The surface energy of ZnSiN2 (R3m) should reach 1.28 J/m², within 0.02 J/m². The thickness of a film with (11-20) faces needed for this is found from PBE calculations in Quantum ESPRESSO 7.5. Calculations are available only at the following settings: 4.6, 6.2, 7.7 and 9.3 Å.

At 6.2 Å, the first run yields 1.01 J/m². A second run is needed to find the direction, since the value is too low. At 7.7 Å it gives 1.00 J/m².

The last step led away from the target. At 4.6 Å, on the other side, the value is 1.27 J/m². With 1.27 J/m² at 4.6 Å, the target of 1.28 J/m² is met after three runs.